This study identifies, by calculation, the biaxial strain in the (001) plane required for the volume per atom of CrFeNi2 (Pmmm) to equal 11.617 Å³ within 0.030 Å³. All runs use PBE as implemented in VASP 6.6.1. The settings considered here are limited to -1.6, -0.8, 0, +0.8 and +1.6 %.

The first calculation, at 0 %, gives 11.325 Å³. The present value is too low. Because stretching a crystal usually gives it more volume, the appropriate next setting is +1.6 %, and this yields 11.600 Å³. As this matches 11.617 Å³ within the tolerance, the procedure is complete after two runs.